# Selecting from films that contain indium by their surface energies

The task is to find, among 15 films that contain indium, one whose surface energy is 0.38 J/m² within 0.03 J/m². Candidates are calculated one by one with PBEsol, using the unnamed code.

Earlier calculations give the mean nearest-neighbour distance of each candidate, as listed in the following table.

| candidate | crystal structure | film | mean nearest-neighbour distance (Å) |
|---|---|---|---|
| In2Ni2Au(11-20) | P3m1 | 8.6 Å | 2.5541 |
| In2SbAs(11-20) | R3m | 11.2 Å | 2.6928 |
| In6SbAs3P2(10-10) | P31m | 6.4 Å | 2.5743 |
| In2Te(110) | C2/m | 12.4 Å | 2.9599 |
| AlIn4Sb2P3(11-20) | R3m | 6.4 Å | 2.5371 |
| InAs(110) | zinc blende | 6.5 Å | 2.6292 |
| GaInBiAs(11-20) | R3m | 11.0 Å | 2.5595 |
| La2InNi2(100) | P4/mbm | 3.8 Å | 2.5002 |
| Al2GaInP4(11-20) | R3m | 9.8 Å | 2.3656 |
| Al2Ga3InSb6(10-10) | P31m | 19.7 Å | 2.6548 |
| Al2GaIn3N6(010) | Cm | 14.9 Å | 1.9368 |
| In4CuAg(100) | I422 | 13.5 Å | 2.7346 |
| ZrInAgTe3(010) | P2_1/m | 6.1 Å | 2.8005 |
| AlGaIn2As3P(010) | Cm | 10.3 Å | 2.4446 |
| LaInO(100) | P4/nmm | 10.1 Å | 2.5003 |

Among films that contain indium, a larger mean nearest-neighbour distance has mostly gone together with a lower surface energy in earlier results, and the search makes use of this. A first calculation, for In2Ni2Au(11-20), yields a surface energy of 1.17 J/m². Above the target as it is, this result calls for a crystal with a larger mean nearest-neighbour distance. The choice falls on In2Te(110), with 2.9599 Å, which gives 0.36 J/m². With this result inside the tolerance, the search among the crystals stops here.